**Screening crystals that contain strontium for a given volume per atom**

Among 8 crystals that contain strontium, we look for a volume per atom of 37.033 Å³, within 0.800 Å³. The volume per atom of each candidate is calculated in turn, with PBE+D3(BJ) in SIESTA.

The mean atomic mass of all candidates is known beforehand and is given in the table.

| candidate | structure | mean atomic mass (u) |
|---|---|---|
| SrSnO3 | cubic perovskite | 51 |
| KSr2AsBr2 | P-6m2 | 75 |
| Sr2Si | Pnma | 68 |
| KSr2AsI2 | P-6m2 | 91 |
| KSr2AsCl2 | P-6m2 | 60 |
| NaSr2ClO6 | Fm-3m | 33 |
| Sr3PbO | Pm-3m | 97 |
| Sr2InSbO6 | P4/mmm | 51 |

Earlier results for crystals that contain strontium suggest a trend: a higher mean atomic mass usually comes with a larger volume per atom. The choice of candidates follows this trend. We start with KSr2AsBr2. Its volume per atom is 33.516 Å³. Too low. We therefore choose KSr2AsI2, with a higher mean atomic mass of 91 u, and obtain 37.194 Å³. This crystal meets the target of 37.033 Å³ within the tolerance, so it is the one we were looking for. The search took two runs.